Selecting among crystals of space group I-42d by effective electron mass

Among 9 crystals of space group I-42d, one with an effective electron mass of 0.36 mₑ is wanted, to within 0.01 mₑ. The effective electron mass is obtained for each candidate in turn with PBE, using GPAW 26.7.0. Previous calculations give the band gap for each of the candidates. These values are set out in the table that follows.

| candidate | band gap (eV) |
|---|---|
| AlAgTe2 | 1.0 |
| Ge2SnN4 | 0.8 |
| ZnSnP2 | 0.7 |
| YCuS2 | 1.4 |
| AuBS2 | 1.3 |
| AlCuS2 | 1.6 |
| AgBS2 | 2.0 |
| CuBS2 | 1.7 |
| TiSn2N4 | 1.3 |

The choice is guided by earlier results for crystals of space group I-42d: within that group, those with a larger band gap mostly show a larger effective electron mass.

First, AuBS2 is calculated, giving an effective electron mass of 0.21 mₑ. Too low, so the search moves to a larger band gap. CuBS2, at 1.7 eV, yields 0.45 mₑ. On a straight line through the two latest results, the target corresponds to a band gap of about 1.6 eV. Among the remaining candidates AlCuS2 is nearest, with 1.6 eV. Its value is 0.21 mₑ. The search was closed after three runs without a match. On the results so far and the rule guiding the search, the crystal sought should have a band gap between 1.6 eV and 1.7 eV, yet none of the untried candidates falls within that interval. The closest value found was that of CuBS2, at 0.45 mₑ.